Finding the biaxial strain in the (0001) plane at which Al2O3 (R3m) reaches a target mean nearest-neighbour distance

Which biaxial strain in the (0001) plane gives Al2O3 (R3m) a mean nearest-neighbour distance of 1.8600 Å? We accept results within 0.0020 Å. The calculations use VASP with PBE. The choice is limited to -3, -2, -1 and 0 %. A run at a setting in between is not possible.

The first run, at −1 %, gives 1.8724 Å. The last run gives a value that is too high. The next setting follows from the fact that stretching a crystal usually moves its atoms apart. It is −3 %, and it gives 1.8488 Å. A linear estimate puts the target at about −2.1 %. We choose the nearest setting, −2 %. The run gives 1.8613 Å. It is within the tolerance. So three runs were enough to reach the target.